Screening of crystals that contain gallium for a target formation energy

Among 13 crystals that contain gallium, a crystal with a formation energy of -2.38 eV/atom, within 0.09 eV/atom, was sought. The formation energy was calculated for one candidate at a time with PBEsol in VASP. Earlier calculations give the following values of the mean nearest-neighbour distance for the candidates.

```
candidate,mean nearest-neighbour distance (Å)
KGaTeS (R3m),2.482
GaCl2 (Pnna),2.330
Ga5Sb2As2P (R3m),2.464
GaIn3Cu4O8 (C2/m),1.902
Ga3As2N5 (I-4m2),1.998
ScAl2GaO6 (R3),1.899
AlGa3In4N8 (P-4),1.992
Al3GaSb4 (R3m),2.662
AlGa6P4N3 (R3m),2.100
Ga6Sb2AsP3 (P3m1),2.417
Al2GaIn5Sb2P6 (Fmm2),2.476
ZrHfGa2P4F2 (Imm2),2.329
AlGaInAs3 (Pmm2),2.493
```

The choice of candidates relied on earlier results for crystals that contain gallium, in which the formation energy is mostly higher where the mean nearest-neighbour distance is larger. The calculation for Ga3As2N5, taken first, yields 0.15 eV/atom. To lower the result, a candidate with a smaller mean nearest-neighbour distance was selected: ScAl2GaO6, with 1.899 Å. It gives -2.94 eV/atom. A straight line through the last two points reaches the target at a mean nearest-neighbour distance of about 1.917 Å. Among the candidates not yet calculated, GaIn3Cu4O8 (1.902 Å) is closest and yields -1.23 eV/atom. The search ended without a match. From the results obtained and the selection rule, the target crystal is expected to have a mean nearest-neighbour distance between 1.899 Å and 1.902 Å, but none of the untried candidates falls in this interval. The closest value was obtained for ScAl2GaO6, at -2.94 eV/atom.